Which of 10 crystals of space group P3m1 that contain iodine has a minimum direct gap of 1.041 eV, within 0.020 eV? Calculations with r2SCAN+rVV10 in VASP answer this, one candidate at a time.

The table below gives the formation energy of every candidate, taken from earlier calculations.

<table>
<tr><th>candidate</th><th>formation energy (eV/atom)</th></tr>
<tr><td>Ag2PbBiI</td><td>-0.070</td></tr>
<tr><td>HfPI</td><td>-1.035</td></tr>
<tr><td>SnPI</td><td>-0.166</td></tr>
<tr><td>PTeI</td><td>-0.060</td></tr>
<tr><td>SbTeI</td><td>-0.394</td></tr>
<tr><td>Ag2PbPI</td><td>-0.188</td></tr>
<tr><td>BiTeI</td><td>-0.543</td></tr>
<tr><td>Ag2PbSbI</td><td>-0.160</td></tr>
<tr><td>Ag2PbAsI</td><td>-0.198</td></tr>
<tr><td>AsTeI</td><td>-0.253</td></tr>
</table>

Earlier results for crystals of space group P3m1 that contain iodine show that those with a higher formation energy mostly have a smaller minimum direct gap. This guides the choice among the candidates. We begin with AsTeI, for which the calculation gives 1.254 eV. To bring the result down, a crystal with a higher formation energy is chosen, namely Ag2PbBiI at -0.070 eV/atom, and it yields 0.716 eV. Taking the last two results as lying on a straight line, one expects the target near a formation energy of -0.181 eV/atom. We therefore calculate Ag2PbPI, whose formation energy of -0.188 eV/atom is the closest left, and obtain 1.039 eV. With this value inside the tolerance, the crystal in question has been found.